Target: a maximum zone-centre phonon frequency without LO shift of 725.8 cm⁻¹ (within 1.0 cm⁻¹) for ZrO2 (Pca2_1). The biaxial strain in the (001) plane is varied and each setting is calculated with PBEsol in the unnamed code. The entries for this crystal cover -1, -0.5, 0, +0.5 and +1 % and no other settings.

Starting at 0 %, the run gives 711.1 cm⁻¹.
Since the result falls short of the target and a single run cannot show the direction, −0.5 % is tried next. The result is 718.1 cm⁻¹.
Drawing a straight line through the last two runs puts the target near −1.05 %. The closest available setting is −1 %, which gives 725.2 cm⁻¹.
With this run the target of 725.8 cm⁻¹ is reached within the tolerance, after three runs in all.

The table below gives every run in the order it was made.

| strain (%) | max. phonon at Γ, no LO shift (cm⁻¹) |
|---|---|
| 0 | 711.1 |
| −0.5 | 718.1 |
| −1 | 725.2 |